Calculations in FLEUR with PBEsol give the Fermi velocity of one candidate at a time. The search covers 11 crystals of space group P3m1. The target is 2.4 ×10⁵ m/s, within 0.2 ×10⁵ m/s. Before these calculations, the crystal structures had been relaxed with another method, PBE. The table lists the known mean atomic mass of each candidate:

| candidate | mean atomic mass (u) |
|---|---|
| NbMoN2 | 54.2 |
| PdPtBiSb | 158.1 |
| TiAlCo | 44.6 |
| Cu2AsCl | 59.4 |
| InNiAuSn | 122.3 |
| In2CuSn | 103.0 |
| PdPtPbSb | 157.6 |
| Tl2CO | 109.2 |
| AlPtIr | 138.1 |
| PdPtSbI | 137.5 |
| In2CO | 64.4 |

For crystals of space group P3m1, earlier results help. When the mean atomic mass is higher, the Fermi velocity is mostly higher as well. The choice follows this trend.

1. For In2CO, the first candidate, the calculation gives 4.0 ×10⁵ m/s.
2. That is too high. So a crystal with a lower mean atomic mass comes next: NbMoN2, whose mean atomic mass is 54.2 u. It gives 3.1 ×10⁵ m/s.
3. Linear estimate: mean atomic mass near 46.3 u. Of the remaining crystals, TiAlCo is closest (44.6 u). The calculation gives 1.4 ×10⁵ m/s.

Summary of the search: three runs in total, and no crystal found. Judging by the results and the guiding rule, the wanted mean atomic mass lies between 44.6 u and 54.2 u. No untried candidate has a value in this interval. Nearest was NbMoN2, with 3.1 ×10⁵ m/s.